For CsW2O6 (Fd-3m), the volume per atom is to be brought to 16.22 Å³, within 0.03 Å³, by varying the biaxial strain in the (001) plane. Calculations with PBE in VASP 6.6.1 supply the values. Only the settings -1, 0, +1 and +2 % can be computed.

Starting at 0 %, the calculation returns 15.83 Å³. So far the result is too low. It is known that stretching a crystal usually gives it more volume. The search therefore moves to +1 %, which gives 16.03 Å³. The last two runs, joined by a straight line, meet the target near +1.9 %. Of the available settings, +2 % is closest. It gives 16.23 Å³. This meets the tolerance. The search is complete.